# Finding the strain along [100] under uniaxial stress that sets the volume per atom of BaZr2PbO6 (I4mm)

This search looks for the strain along [100] under uniaxial stress at which the volume per atom of BaZr2PbO6 (I4mm) comes to 14.664 Å³, within 0.007 Å³. Each run uses PBEsol in VASP. Only the values -0.5, 0, +0.5 and +1 % can be sampled in the calculations.

The starting point is +1 %. It gives 14.679 Å³. The last value was too high. It is known that stretching a crystal usually gives it more volume. This points to +0.5 % as the next setting. The run gave 14.646 Å³. We found no setting that fits. +0.5 % and +1 % are neighbouring settings, and their results bracket the target of 14.664 Å³. Both fall outside the tolerance. +1 % gives the closest value, 14.679 Å³. A straight line between the two results meets the target at about +0.77 %.